Problem: at which share of In replaced by Sc does the mean nearest-neighbour distance of InN (zinc blende) reach 2.115 Å, within 0.001 Å? Calculations with r2SCAN in VASP 6.6.1 answer this. Only the following settings are available for calculation: 0, 25, 50, 75 and 100 %.

At 25 %, the first run yields 2.129 Å. The value lies above the target. With only one run, the direction is unknown, so 75 % is tried next. It yields 2.118 Å. A line through the last two points meets the target at about 89 %. The run at 100 %, the nearest setting, yields 2.115 Å. This meets the target 2.115 Å within the tolerance. The search ends, having taken three runs.